Which of these 11 crystals of three elements has a maximum zone-centre phonon frequency without LO shift of 401.13 cm⁻¹, to within 20.00 cm⁻¹? To find out, we calculate the maximum zone-centre phonon frequency without LO shift for one candidate at a time, using r2SCAN in the unnamed plane-wave code. The table below lists the bulk modulus of each candidate, known from earlier calculations.

```
candidate                  bulk modulus (GPa)
Li2HfF6 (P-31m)                         66.70
In3AsN2 (I-4m2)                        100.47
ScWO4 (Cmmm)                           220.96
GaIn6Sb7 (R3)                           44.28
Y3InN (Pm-3m)                           91.95
LaWO4 (Cmmm)                           174.11
KLuTe2 (R-3m)                           31.61
LuWO4 (Cmmm)                           206.78
LuIn3C3 (P6_3/mmc)                     123.89
Al3AsN2 (I-4m2)                        142.71
BaSiO3 (cubic perovskite)              205.10
```

Earlier results for crystals of three elements show that those with a higher bulk modulus mostly have a higher maximum zone-centre phonon frequency without LO shift as well. We can use this to guide our choice among the candidates.

We start with GaIn6Sb7, whose maximum zone-centre phonon frequency without LO shift comes out as 197.58 cm⁻¹. Since the value is too low, a crystal with a higher bulk modulus is chosen next. This is In3AsN2, with 100.47 GPa, and it gives 485.67 cm⁻¹. From a straight line through the two most recent results, we aim for a bulk modulus of about 83.98 GPa. The nearest candidate left is Y3InN, at 91.95 GPa, and the calculation gives 404.15 cm⁻¹. This falls within the tolerance, so the search is complete after three runs, and this crystal is our answer.